The task is to find the number of layers that brings the electron affinity of AsI3 (P-31m) to 4.328 eV, within 0.008 eV. Calculations with LDA in VASP answer it. We relax the crystal structures with PBE+D3(BJ) before these calculations. We restrict the search to 1, 2, 3 and 4 layers, since the setup allows runs at these settings only.

At 1 layer, the first calculation yields 4.223 eV. Because the first run starts at the end of the available range and falls short of the target, the search continues only on the remaining side. Setting 3 layers follows and yields 4.367 eV. With the target bracketed by 1 layer and 3 layers, we choose 2 layers next and obtain 4.323 eV. This is within the tolerance, so the search ends.

We list the runs from this report in the table below, keeping the order in which they were made.

```
layers  electron affinity (eV)
1                        4.223
3                        4.367
2                        4.323
```